Finding the strain along [010] under uniaxial stress that gives MgZn3S4 (Pm) a chosen volume per atom

This section searches for the strain along [010] under uniaxial stress that brings the volume per atom of MgZn3S4 (Pm) to 20.81 Å³, to within 0.02 Å³, using PET-OMat-S calculations in UPET. For this question the available settings are -2.4, -1.2, 0, +1.2 and +2.4 %. No other values can be computed.

The first run, at -2.4 %, gives 20.71 Å³. Here the value is too low, and stretching a crystal usually gives it more volume. This points to 0 % as the next setting, which yields 20.93 Å³. Drawing a straight line through the two latest points puts the target at roughly -1.3 %. At -1.2 %, the nearest available setting, the result is 20.82 Å³. This is within the tolerance of the target, so the search ends after three runs.